Biaxial strain in the (10-10) plane as a control parameter for the minimum direct gap of AlSb (wurtzite)

Calculations with LDA in CP2K are used to find the biaxial strain in the (10-10) plane at which the minimum direct gap of AlSb (wurtzite) is 0.82 eV, within 0.01 eV. Within the present scheme, calculations are possible exclusively at -2.25, -1.5, -0.75 and 0 %.

Starting at 0 %, the calculation returns 1.05 eV. The search began at an extreme of the available settings. The value obtained there was too high, which leaves only settings on one side. Of these, −0.75 % is taken next and gives 0.99 eV. A linear estimate from the last two runs gives about −2.87 %. Since −2.25 % is the nearest available setting, it is used next, yielding 0.82 eV. The result is within the tolerance, so the search is complete after three runs.